**Targeting a prescribed density of states near the Fermi level of Mg5Al3 (Amm2) via the share of Al replaced by Zn**

Calculations with PBEsol (FLEUR) are used to find the share of Al replaced by Zn that brings the density of states near the Fermi level of Mg5Al3 (Amm2) to 0.413 states/eV per atom, within 0.004 states/eV per atom. The calculations used structures relaxed at the PBE level. Calculations are available only at the following settings: 0, 33.3, 66.7 and 100 %.

Starting at 33.3 %, the calculation returns 0.401 states/eV per atom. The value falls short of the target, and the direction of change is not yet known. A run at 100 % gives 0.319 states/eV per atom. The result moved further from the target, so the setting is reversed to 0 %, yielding 0.420 states/eV per atom. The search terminates with no qualifying setting. Between the neighbouring settings 0 % and 33.3 % the result crosses the target of 0.413 states/eV per atom, but both values miss it by more than the tolerance. 0 % comes closest with 0.420 states/eV per atom, and linear interpolation locates the target at roughly 12 %.

The complete run sequence, in order of execution, is given below.

| share replaced (%) | DOS within 0.4 eV of the Fermi level (states/eV per atom) |
|---|---|
| 33.3 | 0.401 |
| 100 | 0.319 |
| 0 | 0.420 |